We are looking for a crystal among 10 crystals of space group P2/m whose density is 9.4 g/cm³, give or take 0.2 g/cm³. Each candidate is calculated separately with PET-OMAD-S in UPET 0.3.1.

We already know the mean atomic mass of all candidates. Here it is:

```
candidate,mean atomic mass (u)
CsKPtC2,78
Cu3AuGe4,85
Nb7V,88
Si5C,25
Cu3AuSb4,109
Ag3PtSn4,124
Sc7InN8,34
PtSnO4,63
Cd3TeSe2,104
TaNbSb4,127
```

The choice is guided by what earlier results show for crystals of space group P2/m: where the mean atomic mass is higher, the density is mostly higher as well. First we calculate Sc7InN8 and get 5.0 g/cm³. Too low. We pick Nb7V, whose mean atomic mass is higher at 88 u, and obtain 8.6 g/cm³. A straight line through the last two results puts the target at a mean atomic mass of about 100 u. Among the remaining candidates, Cd3TeSe2 comes nearest (104 u), and it gives 7.2 g/cm³. The result for Cd3TeSe2 breaks the rule of thumb, a reminder that the mean atomic mass is not the only factor. The search continues. To bring the result up, we choose TaNbSb4, whose mean atomic mass of 127 u is higher. Its result is 9.5 g/cm³. TaNbSb4, with 9.5 g/cm³, meets the target of 9.4 g/cm³. That took four runs.